## Worked example: the strain along [001] under uniaxial stress at which SrTiO3 (cubic perovskite) reaches a given maximum zone-centre phonon frequency without LO shift

The task is to find the strain along [001] under uniaxial stress at which SrTiO3 (cubic perovskite) has a maximum zone-centre phonon frequency without LO shift of 711 cm⁻¹, within 1 cm⁻¹. Each trial is a rigid-ion Morse calculation in LAMMPS 22 Jul 2025. Runs are available at -1.5, -1, -0.5 and 0 % only, so the answer must be sought among these settings.

We begin at 0 % and obtain 689 cm⁻¹. With the first run made at a limit of the range and its value too low, settings on only one side are left for consideration. −1 % is selected next. The result is 703 cm⁻¹.

From a linear estimate, about −1.57 % should hit the target. The closest available setting is −1.5 %, and its result is 711 cm⁻¹. This lies within the tolerance, so we are finished after three runs.